Which of 12 crystals of space group Pmmm that contain palladium has a Fermi velocity of 6.408 ×10⁵ m/s, to within 0.100 ×10⁵ m/s? We calculate the Fermi velocity with PBEsol in Quantum ESPRESSO 7.5, one candidate at a time.

We already have the mean nearest-neighbour distance for each candidate from previous calculations:

```
candidate  mean nearest-neighbour distance (Å)
InAu2Pd                                  2.864
Mn2PdPt                                  2.672
MnFeCoPd                                 2.535
Co2PdPt                                  2.615
Fe2PdPt                                  2.647
Ni3Pd                                    2.456
FeCoCuPd                                 2.519
Fe2CoPd                                  2.445
TiPdSi2                                  2.644
FeCoPdRh                                 2.604
MnFeNiPd                                 2.582
PdPtTe2                                  2.606
```

Among crystals of space group Pmmm that contain palladium, a larger mean nearest-neighbour distance has mostly gone together with a higher Fermi velocity in earlier results, and we use this to choose. We calculate TiPdSi2 first and obtain 4.395 ×10⁵ m/s. The value is below the target, so we turn to a crystal with a larger mean nearest-neighbour distance. For InAu2Pd, at 2.864 Å, the result is 6.410 ×10⁵ m/s. The search is therefore over: this crystal meets the requirement.